# Searching crystals of space group I-4m2 for one with a wanted mean nearest-neighbour distance

I looked for a crystal with a mean nearest-neighbour distance of 2.74 Å, within 0.01 Å, among 9 crystals of space group I-4m2, working through them one at a time with PET-OMat-S in UPET 0.3.1. The mean atomic mass was known beforehand for all candidates, and I have listed it in the table below.

| candidate | mean atomic mass (u) |
|---|---|
| Mo3Ge5Sn2 | 89 |
| Al2AgAsSe2 | 66 |
| GaGeBiSe4 | 95 |
| PdSiGe | 69 |
| B8BiSb3As4 | 60 |
| Al2In3Sb5 | 101 |
| MgCd4S5 | 63 |
| MgCd4Te5 | 111 |
| MgCd4Se5 | 87 |

Since earlier results for crystals of space group I-4m2 show that a higher mean atomic mass mostly comes with a larger mean nearest-neighbour distance, I let this guide the choice. The search began with MgCd4Se5, at 2.66 Å. Being too low, the result pointed to a crystal with a higher mean atomic mass. That was GaGeBiSe4, at 95 u, with a result of 2.74 Å. This time the result was 2.74 Å for GaGeBiSe4, close enough to 2.74 Å, and two runs had been enough.